## The density of crystals of space group P-6m2 and how to select by it

The task is to pick from 11 crystals of space group P-6m2 the one whose density comes within 0.200 g/cm³ of 4.219 g/cm³. Calculations with PET-MAD-S 1.6 in UPET are run for one candidate at a time.

Each candidate is listed below together with its mean atomic mass, which is known beforehand.

| candidate | mean atomic mass (u) |
|---|---|
| HfGaAs2F | 83.4 |
| Hf7Nb2 | 159.5 |
| ZrTi5 | 55.1 |
| MgTi4InC2 | 44.3 |
| LuZn3As2P | 78.8 |
| InTl3C3 | 109.1 |
| Na2NCl | 23.9 |
| Ca2Y2Sb2C | 73.4 |
| TaNb2C3 | 67.1 |
| Rb4PCl | 68.0 |
| Al3In | 48.9 |

Among crystals of space group P-6m2, earlier results show that a higher mean atomic mass mostly goes with a higher density. This trend helps us decide which candidate to try next.

1. For Rb4PCl, our first candidate, the result is 3.143 g/cm³.
2. We are below the target and therefore move to a higher mean atomic mass. For HfGaAs2F, at 83.4 u, we find 6.822 g/cm³.
3. A linear estimate from the last two points places the target at a mean atomic mass of roughly 72.5 u. We therefore take Ca2Y2Sb2C (73.4 u), the nearest of those left, and obtain 4.174 g/cm³.

This crystal is therefore the one we were looking for.